**Finding the strain along [100] under uniaxial stress that gives Sb4Te3Se3 (Pm) the wanted volume per atom**

Let's find, for Sb4Te3Se3 (Pm), the strain along [100] under uniaxial stress at which the volume per atom is 29.17 Å³, allowing 0.01 Å³ either way. The calculations are done with PBE+D3(BJ) in VASP. Our options for the calculation are -3, -2, -1 and 0 %. Any answer has to be one of these.

We start at 0 % and get 29.22 Å³. With the value too high, and given that stretching a crystal usually gives it more volume, the next setting to try is -1 %. It gives 29.17 Å³. So we are within the tolerance of the target and can stop here.